The volume per atom of AgMo (Cmmm) depends on the strain along [001] under uniaxial stress, and the task is to find the setting at which it equals 17.46 Å³ within 0.01 Å³. All calculations use LAK in VASP. Runs can be carried out only at -1, 0, +1 and +2 %, so the answer has to be found among these settings.

As a starting point, a run at 0 % yields 17.39 Å³.

Stretching a crystal usually gives it more volume, as is known from physics. With the current value too low, this fixes the side on which the next setting lies, and +1 % was therefore run. Its result was 17.46 Å³. The value now agrees with the target of 17.46 Å³ within the tolerance, and the search is complete after two runs.